We look for the biaxial strain in the (100) plane that gives Co4B3 (C2/c) a density of 7.502 g/cm³, within 0.020 g/cm³. Each run is a MACE-MPA-0 calculation in MACE 0.3.16. Pick the setting from this list: -1.5, 0, +1.5 and +3 %. Other values cannot be run.

Run 1 is at 0 %. We get 7.681 g/cm³.

The value so far is too high. Since stretching a crystal usually lowers its density, we move to +1.5 %. It gives 7.514 g/cm³.

This lies within the tolerance. The search took two runs.